Finding a target formation energy among crystals of space group C2/m that contain nitrogen

This search goes through 13 crystals of space group C2/m that contain nitrogen to find a formation energy of -0.817 eV/atom, within 0.050 eV/atom. We calculate the formation energy with PBEsol in CP2K 2026.2 for one crystal at a time.

The table below lists the volume per atom of every candidate, taken from earlier calculations.

| candidate | volume per atom (Å³) |
|---|---|
| Hf8C3N3 | 13.4 |
| TiNb4N5 | 10.4 |
| Hf6Al2CN | 16.7 |
| Y2Sc3N5 | 12.5 |
| Ta6CN2 | 13.3 |
| TaSeN | 19.3 |
| Zr2HfN3 | 11.6 |
| ZrNb4N5 | 10.9 |
| YSc4N5 | 11.9 |
| Sc3Al2N5 | 10.2 |
| Sc3In2N5 | 11.9 |
| Sc2InN3 | 11.7 |
| HfNb4N5 | 10.8 |

To choose among the candidates, the search uses what earlier results show for crystals of space group C2/m that contain nitrogen, namely that a larger volume per atom mostly comes with a higher formation energy. For Hf8C3N3, the first candidate, the calculated formation energy is -1.363 eV/atom. The result lies below the target. We therefore turn to Hf6Al2CN, whose volume per atom of 16.7 Å³ is larger, and obtain -0.889 eV/atom. The value falls short, so the search moves to a larger volume per atom. TaSeN, at 19.3 Å³, returns -0.793 eV/atom. That matches the target of -0.817 eV/atom, and the search stops after three runs.